Setting the density of Al8CuAg3 (C222) by adjusting the biaxial strain in the (001) plane

Problem: at which biaxial strain in the (001) plane does the density of Al8CuAg3 (C222) reach 4.98 g/cm³, within 0.01 g/cm³? I answer this with PET-OMAD-S calculations in UPET. Runs are only possible at -1.6, -0.8, 0, +0.8 and +1.6 %.

I start at 0 %, which gives 5.04 g/cm³.

So far the value is too high. From physics, stretching a crystal usually lowers its density. I therefore continue with +1.6 %, and the result is 4.98 g/cm³.

The result lies within the tolerance, and I end the search.